At what thickness of a film with (110) faces does the density of states near the Fermi level of NiPt (P4/mmm) reach 1.65 states/eV per atom, within 0.01 states/eV per atom? Calculations with vdW-DF-C09 in SIESTA 5.4.2 answer this. The structures were relaxed beforehand with PBEsol. The choice of setting is limited to 5.7, 7.6, 9.5 and 11.4 Å.

Start at 9.5 Å. This gives 1.63 states/eV per atom.

The value is too low. One run cannot tell the direction. We try 5.7 Å next and get 1.76 states/eV per atom.

The results at 5.7 Å and 9.5 Å bracket the target. Next is 7.6 Å, which lies between them. It gives 1.65 states/eV per atom.

This is within the tolerance. The search ends.